Matching a target formation energy within crystals that contain aluminium

The study searches 14 crystals that contain aluminium for one with a formation energy of −1.195 eV/atom, within 0.040 eV/atom. We compute the formation energy for one candidate after another, using r2SCAN in VASP. The following table collects the volume per atom of the candidates, taken from earlier calculations.

```
candidate    structure  volume per atom (Å³)
GaAlN2              Cm                 10.91
Al5Ni4          I4/mmm                 12.43
YAl3C3        P6_3/mmc                 12.48
TiAl2Ru          F-43m                 14.31
Al5SbAs3P           Cm                 23.55
AlPtMo6          P-4m2                 15.38
Al5GaSb6          Pmm2                 29.45
Al3InBi3As          Cm                 30.95
TaNb3Al4O16       Immm                 10.31
Ga3AlAs4         P-43m                 22.77
Zr3Al         P6_3/mmc                 21.07
ScAl             Fd-3m                 19.28
CaAlIn           P-4m2                 23.99
AlIn2P3             Cc                 23.78
```

Among crystals that contain aluminium, a larger volume per atom mostly goes with a higher formation energy, according to earlier results. The search uses this to pick the next candidate. The search starts with CaAlIn and yields −0.391 eV/atom. Too high. The next candidate, AlPtMo6, has a smaller volume per atom (15.38 Å³) and yields −0.170 eV/atom. Contrary to the rule of thumb, AlPtMo6 takes the value further from the target. The volume per atom alone does not decide the outcome, and we continue. Since the value lies above the target, we choose a smaller volume per atom and calculate TaNb3Al4O16 (10.31 Å³), which gives −3.111 eV/atom. A linear estimate from the last two results suggests a volume per atom of about 13.61 Å³. Among those left, TiAl2Ru is closest with 14.31 Å³. Its result is −0.640 eV/atom. A linear estimate from the last two results suggests a volume per atom of about 13.41 Å³. Among those left, YAl3C3 is nearest, at 12.48 Å³. Its result is −0.502 eV/atom. With YAl3C3, the value moves away from the target despite the rule of thumb. The volume per atom is thus not the only factor, and we go on. Since the value lies above the target, we choose a smaller volume per atom and calculate GaAlN2 (10.91 Å³), which gives −1.180 eV/atom. The search therefore ends with this crystal after six runs.